At which biaxial strain in the (11-20) plane does the maximum zone-centre phonon frequency without LO shift of Al5GaN6 (P31m) come to 738.07 cm⁻¹, within 3.00 cm⁻¹? I tried to answer this with PBE calculations in VASP. Only the following settings could be computed: -2, -1, 0, +1 and +2 %.

I began with 0 %, which gives 709.11 cm⁻¹. Too low, but a single run does not show which way the value moves. A second run at +1 % gives 696.55 cm⁻¹. By a straight line through the last two points, the target should lie around -2.3 %. At -2 %, the nearest setting, the result is 736.05 cm⁻¹. This falls within the tolerance, and I stopped there.